**Search among point defects in crystals that contain oxygen for a target maximum gap near the Fermi level**

We look for a crystal among 11 point defects in crystals that contain oxygen with a maximum gap near the Fermi level of 5.4 eV, to within 0.1 eV. Each run covers one candidate, with PBEsol in GPAW.

The distance to the site's neighbours of each candidate is known from earlier calculations:

| candidate | crystal structure | defect | mean distance to neighbours (Å) |
|---|---|---|---|
| ZrHfGe2O8 | I-4m2 | Al-doped, cell of 36 atoms | 1.7568 |
| ScTaO4 | Pc | 12.5% N | 2.1955 |
| Si2GeSnO8 | Immm | 16.7% Al | 1.9123 |
| BaZrO3 | cubic perovskite | K-doped, cell of 35 atoms | 3.0099 |
| SiO2 | P3_221 | 16.7% B | 1.4608 |
| TeSO6 | R-3 | V-doped, cell of 32 atoms | 1.8942 |
| TiO2 | rutile | 12.5% In, +1.2% biaxial strain in the (001) plane | 2.1254 |
| MgZnO2 | R-3m | Al-doped, cell of 32 atoms | 1.9819 |
| MgZn5O6 | P3m1 | F-doped, cell of 36 atoms | 2.1728 |
| TiSiO4 | F-43m | 25% Ta | 1.8470 |
| GeO2 | P4_2/mnm | In-doped, cell of 24 atoms | 2.0782 |

Earlier results show that for point defects in crystals that contain oxygen the distance to the site's neighbours and the maximum gap near the Fermi level mostly move in opposite directions: a larger distance to the site's neighbours, a smaller maximum gap near the Fermi level. The choice follows this rule.

1. K-doped BaZrO3 comes first and gives 3.3 eV.
2. The result is below the target, so the next candidate has a smaller distance to the site's neighbours. ScTaO4 with 12.5% N, at 2.1955 Å, gives 1.6 eV.
3. ScTaO4 with 12.5% N breaks the rule of thumb, moving the result away from the target. So distance to the site's neighbours is not all that counts, and the search goes on. Since the value is too low, we pick SiO2 with 16.7% B, whose distance to the site's neighbours is smaller at 1.4608 Å. The result is 5.4 eV.

This crystal fits the target within tolerance, so the search stops here.